The task is to find, among 13 films with (010) faces, a crystal whose ionisation energy lies within 0.1 eV of 9.2 eV. Candidates are calculated one after the other with PBE0@PBE in GPAW 26.7.0. Before these calculations, the structures were relaxed with PBEsol.

Earlier calculations give the following band gap for each of the candidates.

```
candidate        crystal structure    film  band gap (eV)
LiAsSe2(010)                    Cc  13.5 Å            1.7
Si2N2O(010)                 Cmc2_1  11.0 Å            5.4
MgZn2O3(010)                  Imm2  19.4 Å            4.0
Ga3AsP2(010)                    Cm  11.7 Å            2.3
Al2In2As3P(010)                 Cm   8.2 Å            2.5
Ta2O5(010)                    Pmmn   6.5 Å            4.5
MgSiN2(010)                 Pna2_1  16.2 Å            5.1
GaIn2AsP2(010)                Imm2   8.2 Å            2.4
BaCl2(010)                    Pnma   7.0 Å            7.3
CaZnF4(010)                   Cmmm  10.6 Å            7.6
TaAlO4(010)                   Pbcn   5.6 Å            7.1
AlGaB2N4(010)                   Cm   7.1 Å            4.1
Hf3SiO8(010)                  Cmmm   9.9 Å            4.8
```

Earlier results for films with (010) faces show that those with a larger band gap mostly have a higher ionisation energy. This guides the choice of the next candidate.

For the first candidate, CaZnF4(010), the calculated ionisation energy is 10.0 eV.

With the value too high, a candidate with a smaller band gap follows. TaAlO4(010), whose band gap is 7.1 eV, gives 9.2 eV.

This crystal is the one that was looked for, and the search ends after two runs.